At which biaxial strain in the (001) plane does the density of MnFeNi6 (P4/mmm) come to 8.64 g/cm³, to within 0.02 g/cm³? We answer this question with MEAM calculations in LAMMPS 22 Jul 2025. Runs may be carried out at -3, -2, -1 and 0 %, and at no other settings.

Starting at 0 %, we obtain 8.53 g/cm³. As the value found so far is too low and stretching a crystal usually lowers its density, the search continues with -1 %. The result at this setting is 8.61 g/cm³. Since the last step moved toward the target without reaching it, we continue to -2 %, where the result is 8.69 g/cm³. The settings -2 % and -1 % are neighbours, and their results bracket the target of 8.64 g/cm³. Neither result, however, lies within the tolerance. The closer of the two is -1 %, with 8.61 g/cm³. A straight line between the two results reaches the target at about -1.4 %.